To find the pressure that gives Na2YAuCl6 (Fm-3m) a band gap of 3.92 eV within 0.01 eV, I ran a series of GLLB-SC calculations with GPAW 26.7.0. Before these calculations, I relaxed the crystal structures with PBE. I could run the calculations only at the following settings: 0, 2, 4 and 6 GPa.

The starting point was 6 GPa, where the value came out as 3.95 eV. Since the first result, taken at the outermost setting, was too high, only one direction was left to explore. The next run used 2 GPa and returned 3.90 eV. The last two runs, joined by a straight line, point to about 3.6 GPa. I therefore calculated at 4 GPa and obtained 3.93 eV. With this value inside the tolerance, I ended the search, having made three runs.